# Maximum zone-centre phonon frequency without LO shift across crystals of space group R3

The aim is a maximum zone-centre phonon frequency without LO shift of 734 cm⁻¹, within 20 cm⁻¹, among 12 crystals of space group R3. Each candidate gets its own PET-OMat-S calculation in UPET 0.3.1. Previous calculations give these volumes per atom for the candidates.

```
candidate  volume per atom (Å³)
TaWMoP3                   15.01
LaAl2SbO6                 11.23
TiTaMn2O6                 11.79
FeRuBi2O6                 13.23
Li2IrOsO6                 10.04
InAu4Sb                   20.81
TiMnAl2O6                  9.92
Fe3RuC4                    8.87
Ca2VBO6                   11.96
Sc2FeBiO6                 12.52
Ru3WGe4                   15.01
AlRu2BiO6                 11.62
```

Earlier results for crystals of space group R3 show that those with a larger volume per atom mostly have a lower maximum zone-centre phonon frequency without LO shift. This guides the choice among the candidates. For Li2IrOsO6, the first candidate, the calculated maximum zone-centre phonon frequency without LO shift is 686 cm⁻¹. Since this falls short, a candidate with a smaller volume per atom is chosen: TiMnAl2O6 (9.92 Å³), which returns 729 cm⁻¹. That matches the target within tolerance, and the search ends with this crystal.